### Finding the right strain along [001] under uniaxial stress for a chosen mean nearest-neighbour distance in TiRu (CsCl type)

For TiRu (CsCl type), the aim is a mean nearest-neighbour distance of 2.6505 Å, within 0.0007 Å. The question is what strain along [001] under uniaxial stress gets there, and PBEsol calculations in VASP 6.6.1 answer it. Not every setting is open to calculation. Runs can be carried out at 0, +1, +2 and +3 % only.

The search opens at 0 %, with a result of 2.6364 Å. The result so far is too low, and physics points the way: stretching a crystal usually moves its atoms apart. Moving accordingly to +1 % gives 2.6411 Å. A straight line through the last two runs reaches the target at about +3.0 %. The nearest available setting is +3 %, which gives 2.6505 Å. With that, the target of 2.6505 Å is met within the tolerance after three runs.